## Finding the strain along [010] under uniaxial stress that gives FeCoB2 (P2_1/m) a desired transverse strain

At which strain along [010] under uniaxial stress does the transverse strain of FeCoB2 (P2_1/m) come to −0.544 %, within 0.050 %? We settle this by calculations with PET-OMat-S in UPET. Calculations are available only at the following settings: -1.5, -0.75, +0.75 and +1.5 %.

The search opens with a run at −0.75 %, which gives 0.242 %. The value so far is too high. Since a crystal that is stretched in one direction usually shrinks across it, the next setting to try is +0.75 %, which gives −0.297 %.

From a linear estimate based on the last two runs, the target should be reached near +1.44 %. The closest setting we can use is +1.5 %, and it yields −0.566 %. With that, the target is met within the tolerance, and the search ends.